## Biaxial strain in the (0001) plane required for a target mean nearest-neighbour distance in Sb2S3 (R-3m)

The aim was a mean nearest-neighbour distance of 2.717 Å for Sb2S3 (R-3m), with a tolerance of 0.001 Å, reached by varying the biaxial strain in the (0001) plane. All runs were done in UPET at the PET-OMat-S+D3(BJ) level. Runs were available for -2.4, -1.2, 0, +1.2 and +2.4 %, and only for these.

At 0 %, the starting point, the result was 2.703 Å. +2.4 % was run next and gave 2.717 Å. It lay on the side indicated by physics, since stretching a crystal usually moves its atoms apart and the value so far had been too low. Since this met the target within the tolerance, the search was complete after two runs.